## Finding the biaxial strain in its plane that gives Sc2TeSe2 (single layer) a chosen mean nearest-neighbour distance

We seek the biaxial strain in its plane at which Sc2TeSe2 (single layer) has a mean nearest-neighbour distance of 2.740 Å, to within 0.001 Å, and we use PET-MAD-S 1.6 in UPET to find it. Our calculations admit no settings other than -1.5, -0.75, 0, +0.75 and +1.5 %.

We start the search at 0 %, which gives 2.746 Å. So far the value is too high. Given that stretching a crystal usually moves its atoms apart, the search turns to −1.5 %, where the calculation yields 2.732 Å. A straight line through the two latest runs meets the target near −0.64 %. The closest setting on offer is −0.75 %. It returns 2.739 Å. At −0.75 % the result, 2.739 Å, matches 2.740 Å within the tolerance. This ends the search.

The runs discussed so far are summarised in the following table, in chronological order.

```
strain (%),mean nearest-neighbour distance (Å)
0,2.746
-1.5,2.732
-0.75,2.739
```